Which biaxial strain in the (0001) plane gives ZrHf2Se5S (P3m1) a strain normal to the plane of -0.291 %, to within 0.060 %? We find out by calculating with MACE-MPA-0+D3(BJ) in MACE. We can only run calculations at -1.6, -0.8, +0.8 and +1.6 %, so those are the settings we have to work with.

Running first at +1.6 %, we get -0.516 %. Right now we are too low. Here the physics helps: a crystal that is stretched in a plane usually gets thinner across it. That points us to -0.8 %, which gives 0.283 %. If we draw a straight line through the last two points, it reaches the target near +0.92 %. We run the closest available setting, +0.8 %, and get -0.265 %. That falls inside the tolerance around the target, and we are done after three runs.

The table below lists every run from above, in the order we ran them.

| strain (%) | normal strain (%) |
|---|---|
| 1.6 | -0.516 |
| -0.8 | 0.283 |
| 0.8 | -0.265 |